This search runs through 12 crystals that contain magnesium, one calculation at a time, until one has a minimum direct gap of 3.458 eV, within 0.060 eV. All calculations use optB86b-vdW in VASP. The crystal structures used here had been relaxed beforehand with a different method, PBEsol. Each candidate comes with a known mean atomic mass, as listed here.

\begin{tabular}{lrr}
\hline
candidate & structure & mean atomic mass (u) \\
\hline
MgZnO2 & Pmc2\_1 & 30.4 \\
Mg2SnS3 & Immm & 43.9 \\
Mg3P2 & Pn-3m & 27.0 \\
Mg2SnO4 & P-3m1 & 33.0 \\
MgCd2S3 & P3m1 & 57.6 \\
Mg2Cd2Te3Se & C2 & 91.9 \\
MgSnP2 & I-42d & 51.2 \\
Mg5Zn2O7 & C2/m & 26.0 \\
MgZnCd3Te5 & Cm & 106.5 \\
KLuMgH6 & P3m1 & 27.2 \\
MgCu2SnS4 & I-4 & 49.8 \\
Mg5Sn2O7 & C2/m & 33.6 \\
\hline
\end{tabular}

The choice of candidates is guided by what earlier results show for crystals that contain magnesium: a higher mean atomic mass usually comes with a smaller minimum direct gap. For MgZnO2, tried first, the minimum direct gap is 2.152 eV. This is too low, so the next candidate should have a lower mean atomic mass: Mg5Zn2O7, with 26.0 u. It gives 3.491 eV. This is close enough to the target of 3.458 eV, so this crystal is the one the search was looking for, found after two runs.